## Setting share of Sb replaced by As so that Al3GaIn2Sb6 (Cm) has the wanted lattice parameter b

Question: at which share of Sb replaced by As does the lattice parameter b of Al3GaIn2Sb6 (Cm) reach 4.30 Å, within 0.03 Å? Answered with PBEsol calculations in VASP. Only the settings 0, 16.7, 66.7, 83.3 and 100 % are open for runs.

At 66.7 % the calculation gives 4.23 Å. The value is below the target, and the direction is not yet known. Second run at 0 % gives 4.44 Å. The target lies between the results at 0 % and 66.7 %, so the next run is at 16.7 %: 4.39 Å. Result of the search: no suitable setting. The neighbouring settings 16.7 % and 66.7 % give results on either side of 4.30 Å, both outside the tolerance. 66.7 % comes closest, with 4.23 Å. On a straight line between the two results, 4.30 Å is reached at about 45 %.